**Screening crystals of space group Fm-3m that contain oxygen by volume per atom**

Which of 12 crystals of space group Fm-3m that contain oxygen has a volume per atom of 14.6 Å³, within 0.1 Å³? Candidates are calculated one at a time, using SevenNet-0 in SevenNet.

Below, each candidate appears with its known mean atomic mass.

| candidate | mean atomic mass (u) |
|---|---|
| TiPb2BiO6 | 77 |
| Ca6ZrO8 | 31 |
| Mg2HfTiO6 | 37 |
| Mg2TaAlO6 | 35 |
| CsRbSb2O6 | 56 |
| Sr2ZrTiO6 | 41 |
| Ba2ZrTiO6 | 51 |
| BaTi2PbO6 | 54 |
| KTi2BiO6 | 44 |
| Ca2ZrTiO6 | 32 |
| Na2NbVO6 | 29 |
| Ba2LaAsO6 | 58 |

The choice is guided by earlier results for crystals of space group Fm-3m that contain oxygen. There, a higher mean atomic mass usually means a larger volume per atom.

The opening candidate, BaTi2PbO6, yields 12.8 Å³.

The value lies below the target. A candidate with a higher mean atomic mass is needed. TiPb2BiO6, at 77 u, gives 14.5 Å³.

The result matches 14.6 Å³. This crystal is the answer.